## Finding a crystal with a wanted density among crystals that contain calcium

Using MACE-MPA-0 in MACE, I calculated the density for one candidate at a time, to find which of 11 crystals that contain calcium reaches 2.80 g/cm³ within 0.10 g/cm³. Each candidate's mean atomic mass, known in advance, is given below:

```
candidate   structure  mean atomic mass (u)
Ca2ZnBN3       I4/mmm                    28
CaZn3O4          P3m1                    38
CaLiZn2         F-43m                    44
Ca2RuBiO6       Fm-3m                    49
BaCaZrHfO6        I-4                    54
CaLiVF6         P-31c                    24
CaCoO2         P4/mmm                    33
CaH2             Pnma                    14
CaZnAsI          Pmm2                    77
CaMgF4           Cmmm                    23
CaLi2GeO4       I-42m                    24
```

Earlier results for crystals that contain calcium show that those with a higher mean atomic mass mostly have a higher density. I used this to guide the choice of candidates.

The search began with CaLiZn2, which gave 3.91 g/cm³. To bring the value down, the next crystal needed a lower mean atomic mass. I took CaLiVF6, with 24 u, and the result was 2.96 g/cm³. From a linear estimate through the last two results, a mean atomic mass of about 21 u would be needed. The nearest candidate left was CaMgF4, at 23 u, giving 2.78 g/cm³. That result identifies the crystal I was looking for, and no further candidates were examined.